Goal: among 14 crystals that contain gallium, find one whose effective hole mass is 1.08 mₑ within 0.06 mₑ. Method: LAK calculations in VASP, one candidate after another. Before these calculations, the structures had been relaxed with PBEsol, which is a different method.

From earlier calculations, the minimum direct gap of every candidate is already known:

\begin{tabular}{lr}
\hline
candidate & minimum direct gap (eV) \\
\hline
ScAl2GaN4 (P-42m) & 4.335 \\
AlGa2AsP2 (P3m1) & 2.189 \\
Ga6SbAsP4 (Pm) & 1.256 \\
ScGaO3 (P6\_3/mmc) & 3.988 \\
Ga5SbAs2P2 (R3m) & 0.300 \\
GaAgTe2 (I-42d) & 0.973 \\
AlGaAsP (Pmc2\_1) & 2.020 \\
LuGaO3 (P6\_3/mmc) & 3.881 \\
GaInO3 (P6\_3/mmc) & 2.723 \\
AlGaSbAs (Pm) & 0.424 \\
MgScGaO4 (R3m) & 4.205 \\
Ga2InBN4 (Cm) & 1.707 \\
Al2GaInN4 (P3m1) & 2.000 \\
GaB4P5 (Cm) & 1.109 \\
\hline
\end{tabular}

For crystals that contain gallium, earlier results give a useful rule: when the minimum direct gap is larger, the effective hole mass is mostly larger too. The choice below follows this rule.

Starting with AlGa2AsP2, we obtain 0.25 mₑ.

Too low. Following the rule of thumb, we pick ScGaO3, with a larger minimum direct gap of 3.988 eV. The result is 1.12 mₑ.

The value is within the tolerance. This crystal is therefore the one sought, and the search ends after two runs.